Search over share of O replaced by F for a target maximum gap near the Fermi level in Ba2PbO4 (I4/mmm)

The task for Ba2PbO4 (I4/mmm) is to find the share of O replaced by F that brings its maximum gap near the Fermi level to 1.09 eV, within 0.04 eV, using LDA calculations in SIESTA. Relaxation of the structures was done separately, with PBE, ahead of these runs. Only 0, 5, 12.5 and 25 % are available as settings for the runs.

A first run is made at 12.5 % and gives 0.46 eV. The value lies below the target. Since one run cannot tell which direction helps, a second is made at 25 %, with 0.23 eV.

Since the value moved the wrong way, 5 %, on the other side, is tried next and gives 0.89 eV. The value moved toward the target without reaching it. A run further along, at 0 %, returns 1.07 eV. Close enough to 1.09 eV. Done after four runs.